### Required pressure for a target volume per atom in RuAs2 (Pnnm)

For RuAs2 (Pnnm), which pressure gives a volume per atom of 16.146 Å³ within 0.030 Å³? Calculations with PBEsol in Quantum ESPRESSO answer this. Runs are possible at 0, 2, 4 and 6 GPa only.

First run, at 0 GPa: 16.619 Å³. Current result: too high. From physics, pressure lowers the volume per atom. So the search moves to 2 GPa. Result: 16.428 Å³. Moving the right way, but not yet there. Next run: 6 GPa. It gives 16.078 Å³. The target lies between the results at 2 GPa and 6 GPa. Next is 4 GPa, between them. It gives 16.248 Å³. No available setting hits the target. 16.146 Å³ lies between the results of the adjacent settings 4 GPa and 6 GPa, and both are outside the tolerance. The nearer one is 6 GPa, at 16.078 Å³. A linear estimate places the target at about 5.2 GPa.